To identify which of 9 crystals that contain yttrium had a longitudinal speed of sound of 6.163 km/s within 0.100 km/s, the candidates were calculated individually with MACE-MPA-0 in MACE.

Earlier calculations had already provided the mean nearest-neighbour distance for each candidate, as shown below.

```
candidate,mean nearest-neighbour distance (Å)
Y2HfTiO7 (Cm),1.961
Y2TaAsO8 (Cm),1.956
YAl2Ga4InN8 (Cm),1.955
YScO3 (R-3),2.127
YSc2Sb3 (Immm),2.959
YNbSi2O8 (I-4m2),1.740
GdYO2 (R3m),2.272
YAlAu (half-Heusler),2.879
YSc2AlN4 (R-3m),2.239
```

For crystals that contain yttrium, previous results indicated that the mean nearest-neighbour distance and the longitudinal speed of sound mostly moved in opposite directions, those with a larger mean nearest-neighbour distance having a lower longitudinal speed of sound. This informed the selection.

Y2HfTiO7 was calculated first, and its longitudinal speed of sound was found to be 5.749 km/s.

As the value fell short of the target, the next candidate was YAl2Ga4InN8, whose mean nearest-neighbour distance was smaller at 1.955 Å. The result was 6.615 km/s.

To lower the result, a candidate with a larger mean nearest-neighbour distance was selected, namely Y2TaAsO8 (1.956 Å). It gave 6.198 km/s.

With this result the search was complete, as the crystal met the target.